At which strain along [0001] under uniaxial stress does the mean nearest-neighbour distance of Al2CoPt (P3m1) reach 2.4977 Å, within 0.0010 Å? This is answered here by calculations with PBEsol in VASP 6.6.1. Calculations are available only at the following settings: 0, +1, +2 and +3 %.

At 0 %, the starting point, the result is 2.4793 Å. The value so far is too low. Since stretching a crystal usually moves its atoms apart, the next setting to try is +2 %, which gives 2.4983 Å. That result is close enough to the target of 2.4977 Å, and no further runs are needed. If one interpolates between the calculated points, 2.4977 Å itself would be reached near +1.94 %.